# Finding a target minimum direct gap among crystals with the zinc-blende structure

This part of the data set asks which of 8 crystals with the zinc-blende structure has a minimum direct gap of 8.8 eV, within 0.1 eV. The minimum direct gap is calculated for one candidate at a time with RPBE in PySCF. The calculations use structures that had first been relaxed with PBEsol.

The following table shows the mean atomic mass of all candidates, known in advance.

```
candidate  mean atomic mass (u)
AlAs                         51
ZrC                          52
CdTe                        120
CdSe                         96
AlSb                         74
GaAs                         72
SnC                          65
BN                           12
```

Within crystals with the zinc-blende structure, previous results show an opposite trend between the two properties: as the mean atomic mass increases, the minimum direct gap mostly decreases. The next candidate is chosen with this in mind.

For the first candidate, AlAs, the calculation gives 2.0 eV. The last result is too low, so a crystal with a lower mean atomic mass is next: BN, whose mean atomic mass is 12 u. It gives 8.8 eV. This is the crystal that was looked for, found after two runs.